At what biaxial strain in the (0001) plane does the in-plane stress of GaInO3 (P6_3/mmc) reach -5.8 GPa, to within 0.5 GPa? Calculations with r2SCAN in the unnamed code answer the question. Any answer has to come from a short list, since runs are available at -1.6, -0.8, +0.8 and +1.6 % and nowhere in between.

We begin at +1.6 %, which yields 4.7 GPa. So far the value is too high. Since more stretching needs more tensile stress, the next setting to try is +0.8 %, which gives 2.5 GPa. Drawing a straight line through the two most recent results puts the target near -2.22 %. We run at -1.6 %, the closest setting on offer, and get -5.8 GPa. This falls within the tolerance of the target, and the search ends after three runs.

Here, for completeness, are all the calculations in the order they were done.

| strain (%) | in-plane stress (GPa) |
|---|---|
| 1.6 | 4.7 |
| 0.8 | 2.5 |
| -1.6 | -5.8 |